# Adjusting the biaxial strain in its plane to obtain a chosen band gap for SnSe (single layer)

The aim is to find the biaxial strain in its plane at which the band gap of SnSe (single layer) reaches 1.063 eV, within 0.020 eV. Calculations with PBEsol in FLEUR are used to answer this. The crystal structures used here had been relaxed beforehand with PBE. Runs can be performed at -2, -1, 0, +1 and +2 %, and at no settings in between.

A first calculation at -1 % returns 0.780 eV. As the result is too low and the direction of change is not yet known, we try 0 % next and obtain 0.935 eV. A linear estimate from the last two results places the target near +0.8 %, so the next run is at +1 %, the closest available setting. It yields 1.055 eV. The result lies within the tolerance, and the search is complete after three runs.

The following table gathers every run from the preceding description, in chronological order.

```
strain (%)  band gap (eV)
-1                  0.780
0                   0.935
1                   1.055
```